At what biaxial strain in the (001) plane does the strain normal to the plane of WMo (Cmme) come to 1.9 %, within 0.3 %? Calculations with SevenNet-0 in SevenNet provide the answer. I could run the calculations only at the following settings: -1.6, -0.8, +0.8 and +1.6 %.

I began at +1.6 %, which gave -2.9 %. The last result was too low, and because a crystal that is stretched in a plane usually gets thinner across it, the following run used +0.8 %. It returned -1.4 %. The last two runs, joined by a straight line, point to about -0.96 %. I therefore calculated at -0.8 % and obtained 1.4 %. The direction was correct, the distance not. At -1.6 %, further along, the result was 2.7 %. This search found no suitable setting. For the neighbouring settings -1.6 % and -0.8 %, the results lie on either side of 1.9 %, each outside the tolerance. I take -0.8 %, at 1.4 %, as the closest, and linear interpolation suggests about -1.11 %.